Which of 13 crystals of space group Cm has a band gap of 4.13 eV, within 0.10 eV? I calculated the band gap for one candidate at a time, using LDA in GPAW. The structures used here were relaxed beforehand with PBE. The candidates and their known mean atomic masses are as follows.

\begin{tabular}{lr}
\hline
candidate & mean atomic mass (u) \\
\hline
Al2Ga2As3N & 54.02 \\
Al3Ga5N8 & 33.85 \\
GeSnSb4Se8 & 93.58 \\
ZrHfTi2Si8 & 49.18 \\
CsLiH4SO5 & 21.33 \\
Al3SbAs2 & 58.76 \\
Ga3SbAs2 & 80.13 \\
AlGa3As3P & 61.49 \\
Ga5InSb3As2P & 84.13 \\
Ga3Sb3As2N4 & 65.03 \\
Al3GaIn2As6 & 69.15 \\
SiGeN2O & 28.95 \\
NbAsBr & 82.58 \\
\hline
\end{tabular}

Among crystals of space group Cm, a higher mean atomic mass has mostly gone with a smaller band gap in earlier results. That guided the choice here. For Ga3SbAs2, the first candidate, the result is 0.00 eV. Since the value is too low, the next choice is CsLiH4SO5, whose mean atomic mass is lower at 21.33 u. The result is 4.17 eV. This is the crystal in question. The search is finished after two runs.